The task is to find the biaxial strain in the (0001) plane at which AlGa2In3P6 (P3m1) has a strain normal to the plane of 1.28 %, to within 0.10 %. The calculations use PET-MAD-S 1.6+D3(BJ) in UPET. For this question, results exist at -2.4, -1.2, +1.2 and +2.4 % only.

Run one is made at +2.4 %. It gives -1.19 %. The value so far is too low. Since a crystal that is stretched in a plane usually gets thinner across it, the next setting to try is +1.2 %, which gives -0.60 %.

A linear estimate from the last two results puts the target near -2.6 %. We run the closest available setting, -2.4 %, and obtain 1.33 %. This is within the tolerance, so the search ends here.